Calculations with HSE06 in VASP serve to find the share of Sn replaced by Ge that brings the band gap of Sn2Se3S (single layer) to 0.870 eV, to within 0.050 eV. All structures were first relaxed with PBEsol and then used for these calculations. Calculations are available only at 0, 25, 50 and 75 %, so the answer must be chosen from these settings.

At 50 %, the starting point, the result is 0.970 eV. The value is above the target. As a single point gives no direction, the next run is at 75 %, which yields 0.726 eV. No available setting meets the target. The results for 50 % and 75 %, which are neighbouring settings, bracket 0.870 eV, but neither lies within the tolerance. The closer is 50 %, with 0.970 eV, and a straight line between the two results reaches 0.870 eV at about 60 %.